## Reaching a target volume per atom in ScAlN2 (P3m1) by varying the strain along [0001] under uniaxial stress

The task is to find the strain along [0001] under uniaxial stress that brings the volume per atom of ScAlN2 (P3m1) to 12.232 Å³, within 0.005 Å³. Each run is a PBEsol calculation in the unnamed plane-wave code. Only the settings -0.75, 0, +0.75 and +1.5 % are open to us.

The search starts at −0.75 %, which gives 12.198 Å³.

At this point the value is too low. A known fact helps here: stretching a crystal usually gives it more volume. It points the search toward 0 %. The value for 0 % is 12.229 Å³. The target was 12.232 Å³. This result lies within the tolerance, so we stop after two runs.